# Search over number of layers for a chosen band gap of MoSe2 (R3m)

Goal: find the number of layers that brings the band gap of MoSe2 (R3m) to 0.89 eV, give or take 0.04 eV. Method: rVV10, code: VASP. The crystal structures were relaxed beforehand with PBE+D3(BJ), not with the method used for these values. The setup allows runs at 1, 2, 3 and 4 layers and at nothing in between.

We start at 1 layer and get 1.57 eV. The first run sat at one end of the available range and came out too high, so only settings on one side remain. The next run uses 3 layers and gives 0.87 eV. That is within the tolerance, so the search ends here.